Task: among 17 crystals of space group Pmm2, find one with a Debye temperature of 430.4 K, within 10.0 K. I compute one candidate at a time, using PET-OMat-S in UPET 0.3.1.

I start from the mean nearest-neighbour distances calculated earlier for each candidate.

```
candidate    mean nearest-neighbour distance (Å)
VMoN2                                       2.11
AlGaTeS2                                    2.37
Al8SbAs7                                    2.49
Mn3NiPdPt                                   2.63
ZnAg2Au                                     2.85
MnCuAuPt                                    2.70
MgGaB2C2                                    1.87
AlGa2InSb4                                  2.72
MnCo2Ni                                     2.46
ErZrHf2                                     3.19
ZrTaSiGe                                    2.67
Cu12Sn3Sb                                   2.62
HfTiCuAs3                                   2.65
AlIn5As4P2                                  2.56
TiAlNi6                                     2.50
TaNb3Sb2As2                                 2.70
TaNb3As2P2                                  2.57
```

For crystals of space group Pmm2, I know from earlier results that the Debye temperature is mostly lower when the mean nearest-neighbour distance is larger. I pick candidates accordingly.

1. Starting with ErZrHf2: 263.3 K.
2. Below target. The next choice is ZnAg2Au, with a smaller mean nearest-neighbour distance of 2.85 Å, giving 181.8 K.
3. Against expectation, ZnAg2Au ends up further from the target. Other things besides the mean nearest-neighbour distance matter. I carry on. Since the result is below the target, I picked MnCo2Ni, whose mean nearest-neighbour distance is smaller, at 2.46 Å. It came out at 462.7 K.
4. A straight line through the last two results puts the target at a mean nearest-neighbour distance of about 2.50 Å. Of those left, TiAlNi6 comes nearest, at 2.50 Å. It gives 432.9 K.

That matches 430.4 K, so the search ends here.